Among 11 crystals that contain ruthenium, the one with a density of states near the Fermi level of 0.61 states/eV per atom, within 0.03 states/eV per atom, is sought. The density of states near the Fermi level is calculated for one candidate at a time with LDA in Quantum ESPRESSO. The geometries were not relaxed in these calculations but had been optimized earlier with PBE. The following table gives the known mean atomic mass of each candidate.

```
candidate          structure  mean atomic mass (u)
TiRuO4                  Cmmm                  35.5
Zr3Ru2WSi3              Amm2                  82.7
BaRu2PbO6              I-42m                  64.3
RuWCN                   Pmm2                  77.7
Nb2AgRu3                R-3m                  99.5
CoNiRuSi6               I4mm                  43.0
BaRuO3      cubic perovskite                  57.3
Ta2Co3Ru3               Pmmm                 105.2
SrRuO3                I4/mcm                  47.3
Ni2CuRu                P-6m2                  70.5
NbRuN2                P4/mmm                  55.5
```

The choice of the next candidate was guided by earlier results for crystals that contain ruthenium, according to which the density of states near the Fermi level mostly rises with the mean atomic mass.

The calculation for Ni2CuRu, chosen as the first candidate, gives 1.12 states/eV per atom.

This result is too high, so a crystal with a lower mean atomic mass is taken next: TiRuO4, with a mean atomic mass of 35.5 u. It gives 0.62 states/eV per atom.

As this value lies within the tolerance of the target, the search among the crystals was concluded with this candidate.